To determine the biaxial strain in the (0001) plane at which PdTe2 (CdI2 type) attains a density of 8.21 g/cm³, within 0.01 g/cm³, a series of PBEsol calculations was carried out in GPAW 26.7.0. Only the settings 0, +1.2, +2.4 and +3.6 % can be examined, as the runs are restricted to these values.

The value obtained at 0 %, the starting point, is 8.43 g/cm³. It is known that stretching a crystal usually lowers its density. As the result so far was too high, the search continued with +2.4 %, yielding 8.28 g/cm³. According to a linear estimate from the last two runs, the target lies near +3.5 %. At +3.6 %, the nearest setting available, the calculation yields 8.21 g/cm³. That result falls within the tolerance, which brought the search to an end.